Our goal here is a volume per atom of 20.443 Å³ for Ga3In2As3N2 (Imm2), within 0.009 Å³. We vary the strain along [100] under uniaxial stress and calculate each setting with PBE in CP2K 2026.2. Here the calculations cover -1, -0.5, 0, +0.5 and +1 % and no other settings.

Running first at 0 %, we get 20.507 Å³. Right now we are too high. Here the physics helps: stretching a crystal usually gives it more volume. That points us to -1 %, which gives 20.416 Å³. Fitting a straight line to the last two results, we land at roughly -0.70 %. The closest setting is -0.5 %, and there we get 20.461 Å³. Here the search runs out of settings. 20.443 Å³ sits between what -1 % and -0.5 % give, and those two are neighbours, but each falls outside the tolerance. The best we have is -0.5 % at 20.461 Å³. A straight line between their results crosses 20.443 Å³ near -0.70 %.